At what biaxial strain in the (001) plane does the in-plane stress of GaP (zinc blende) reach -3.591 GPa, within 0.300 GPa? We answer this with PBEsol calculations in Quantum ESPRESSO. Runs are limited to -2.4, -1.2, +1.2 and +2.4 %, and no intermediate settings are available.

At +1.2 %, the starting point, the result is 1.626 GPa. So far the value is too high. It is known that more stretching needs more tensile stress. The search therefore moves to -1.2 %, which gives -1.758 GPa. A straight line through the last two runs reaches the target at about -2.5 %. The nearest available setting is -2.4 %, which gives -3.666 GPa. With this, the target of -3.591 GPa is met within the tolerance, and the search stops here.